# Searching crystals of space group Cmmm for a chosen maximum zone-centre phonon frequency without LO shift

Among 8 crystals of space group Cmmm, we search for one with a maximum zone-centre phonon frequency without LO shift of 904.3 cm⁻¹, within 20.0 cm⁻¹, calculating each candidate in turn with r2SCAN in the unnamed code. Each candidate's mean nearest-neighbour distance comes from earlier calculations and appears in the table below.

```json
[
  {"candidate": "Ta3VC4", "mean nearest-neighbour distance (Å)": 2.187},
  {"candidate": "AlWO4", "mean nearest-neighbour distance (Å)": 1.896},
  {"candidate": "AlWSe4", "mean nearest-neighbour distance (Å)": 2.481},
  {"candidate": "AlWS4", "mean nearest-neighbour distance (Å)": 2.352},
  {"candidate": "ZrGeO4", "mean nearest-neighbour distance (Å)": 1.936},
  {"candidate": "SiGeO4", "mean nearest-neighbour distance (Å)": 1.803},
  {"candidate": "TiSiO4", "mean nearest-neighbour distance (Å)": 1.821},
  {"candidate": "Ta3NbC4", "mean nearest-neighbour distance (Å)": 2.225}
]
```

In earlier results for crystals of space group Cmmm, candidates whose mean nearest-neighbour distance is larger mostly have a maximum zone-centre phonon frequency without LO shift that is lower. This guides which one the search tries.

1. For TiSiO4, the first candidate, the calculation returns 874.5 cm⁻¹.
2. The result falls short. The next candidate, SiGeO4, has a smaller mean nearest-neighbour distance of 1.803 Å and yields 905.8 cm⁻¹.

This is the crystal the search is after, found after two runs.